# Searching crystals that contain nickel for a given maximum instantaneous d-shell moment

Problem: from 10 crystals that contain nickel, find a crystal with a maximum instantaneous d-shell moment of 1.034 μB (tolerance 0.040 μB). The maximum instantaneous d-shell moment is computed with PBEsol+DMFT in w2dynamics 1.1.5 on the bands of Quantum ESPRESSO 7.5 for one candidate at a time. Before these calculations, the structures had been relaxed with a different method, r2SCAN. The calculations assume a paramagnet at 600 K. The table below gives the maximum lasting d-shell moment of every candidate, taken from earlier calculations.

| candidate | structure | max. lasting moment of a d shell (μB) |
|---|---|---|
| InNi4Ge3 | Im-3m | 0.049 |
| VNiO3 | R-3 | 1.808 |
| CoNi | CsCl type | 1.594 |
| InNi3Sn2 | P6/mmm | 0.036 |
| In3Ni2Ag | Cmmm | 0.064 |
| Ti2FeNiO6 | R3 | 3.805 |
| NiCu2Sn | Amm2 | 0.072 |
| TiNi3 | Cu3Au type | 0.074 |
| CaNi2Ge2 | I4/mmm | 0.071 |
| NiAuSn2 | P-3m1 | 0.060 |

Among crystals that contain nickel, earlier results show a common trend: the larger the maximum lasting d-shell moment, the larger the maximum instantaneous d-shell moment, in most cases. This trend directs the search. We start with VNiO3, which gives 1.874 μB. This is too high, so a crystal with a smaller maximum lasting d-shell moment is taken next: TiNi3, with 0.074 μB. It gives 1.612 μB. The last value is too high. Choosing a smaller maximum lasting d-shell moment leads to InNi4Ge3, with a maximum lasting d-shell moment of 0.049 μB, which gives 0.951 μB. The result is below the target. The next candidate should have a larger maximum lasting d-shell moment, and NiCu2Sn (maximum lasting d-shell moment 0.072 μB) gives 0.952 μB. The search ends here without a result. According to the results so far and the rule that guided the search, the maximum lasting d-shell moment of the wanted crystal should lie in the interval from 0.072 μB to 0.074 μB. No untried candidate has a maximum lasting d-shell moment in that interval. The closest value, 0.952 μB, belongs to NiCu2Sn.